## Finding a target formation energy among crystals of four elements

We are looking among 13 crystals of four elements for one with a formation energy of -0.436 eV/atom, give or take 0.070 eV/atom. Candidates are calculated one by one with PBE in VASP.

Here is the mean nearest-neighbour distance of each candidate, taken from earlier calculations:

```
candidate	structure	mean nearest-neighbour distance (Å)
Si2GeSn3O12	P1	1.7538
Al3InSb2P2	Pmm2	2.5176
TiPd2PtGe2	P2/m	2.6475
Sr3Fe2CoO6	P4/mmm	2.1209
Mn2Cu2SbAs	P4mm	2.5647
Hf2TiCrN4	P-3m1	2.1936
Sc2AlGaP4	P4/mmm	2.5862
Al3InSb3N	R3m	2.2925
La3V3Tl2C2	P-4m2	2.4636
NaScZr2O6	I-42m	2.1635
Ga4In4Sb7As	Pm	2.7213
Co2PdIrSi8	P4/mmm	2.3550
Al2In6Sb5As3	C2	2.6576
```

Within crystals of four elements, the formation energy is mostly higher when the mean nearest-neighbour distance is larger, based on earlier results. We lean on that here.

Starting with Hf2TiCrN4, we get a formation energy of -1.148 eV/atom. The result is below target, so a larger mean nearest-neighbour distance is called for. Co2PdIrSi8 has 2.3550 Å and comes out at -0.419 eV/atom. The search is done, since this crystal is the match. Total: two runs.